Which of 13 crystals of space group R-3m that contain selenium has a band gap of 2.634 eV, within 0.080 eV? The band gap is calculated with HSE06@PBE in GPAW, one candidate at a time. Before these calculations, the structures had been relaxed with r2SCAN.

For every candidate the mean atomic mass is known in advance. It is given in the table below.

| candidate | mean atomic mass (u) |
|---|---|
| CsPt2Se3 | 126.66 |
| TlBiSe2 | 142.83 |
| Pb2SeS | 131.36 |
| CdPb3Te2Se2 | 143.39 |
| Sn2SeO3 | 60.73 |
| Sn2SeS3 | 68.76 |
| NaBiSe2 | 97.48 |
| MgZnSe2 | 61.91 |
| K2SeBr3Cl3 | 55.91 |
| MgCdSe2 | 73.66 |
| NaYSe2 | 67.46 |
| LaTlSe2 | 125.31 |
| CsLuSe2 | 116.46 |

For crystals of space group R-3m that contain selenium, earlier results suggest that mean atomic mass and band gap move in opposite directions: a higher mean atomic mass usually means a smaller band gap. This is how the candidates are chosen.

First calculated: Pb2SeS, giving 0.741 eV. Below the target. Next is K2SeBr3Cl3, with a mean atomic mass of 55.91 u, which is lower. The calculation gives 2.792 eV. From the last two results, a straight line meets the target at a mean atomic mass of roughly 61.72 u. Among those left, MgZnSe2 is nearest with 61.91 u, and its result is 1.154 eV. A straight line through the last two results puts the target at a mean atomic mass of about 56.49 u. Of the crystals left, Sn2SeO3 comes nearest, at 60.73 u, and gives 2.629 eV. So this crystal meets the target 2.634 eV, and no further candidates need to be checked.